Minimum direct gap across crystals that contain boron: looking for a match

Goal: among 13 crystals that contain boron, one with a minimum direct gap of 1.36 eV, within 0.10 eV. I run r2SCAN in the unnamed code on the candidates one after the other. The formation energy for every candidate is known from previous runs. Here they are:

| candidate | formation energy (eV/atom) |
|---|---|
| Al2GaB3As6 (P3m1) | -0.09 |
| BaGaBO3F2 (P-62c) | -3.06 |
| Al3In2BN6 (P3m1) | -0.71 |
| GaB2P3 (P3m1) | -0.26 |
| Al2InB2N5 (R3m) | -0.68 |
| Al2GaB3N6 (P3m1) | -0.92 |
| B6PN5 (P31m) | -0.82 |
| B2SbAs (Pmm2) | 0.17 |
| AlIn2BN4 (Cm) | -0.36 |
| InCu2BS4 (I-4) | -0.54 |
| Ga2BP3 (Imm2) | -0.38 |
| ScAl2BN4 (P3m1) | -1.22 |
| Sc4InBN6 (P3m1) | -1.21 |

From what I have seen before for crystals that contain boron, the minimum direct gap tends to fall as the formation energy rises. I pick candidates on that basis.

The first candidate is B6PN5, and its minimum direct gap comes out as 4.04 eV. The result is above the target, so I picked B2SbAs, with a higher formation energy of 0.17 eV/atom. Result: 0.80 eV. A straight line through the last two results puts the target at a formation energy of about 0.00 eV/atom. Among those left, Al2GaB3As6 comes nearest (-0.09 eV/atom), and it gives 0.43 eV. I expected Al2GaB3As6 to come closer, but it moved away. The formation energy does not tell the whole story. To bring the value up I chose Ga2BP3, whose formation energy of -0.38 eV/atom is lower. Its result is 1.43 eV. Good enough: this crystal meets the target, and it took four runs.